We wanted to find the share of P replaced by As at which the density of AlB2SbP2 (P3m1) came to 4.38 g/cm³, within 0.05 g/cm³, and answered this with r2SCAN calculations in the unnamed code. Calculations were limited to the settings 0, 25, 50, 75 and 100 %.

We began at 0 % and obtained 3.82 g/cm³.
With the first run at the end of the available range and its result too low, every remaining candidate lay on one side. We took 50 % next and obtained 4.36 g/cm³.
The value was within the tolerance of the target, which ended the search.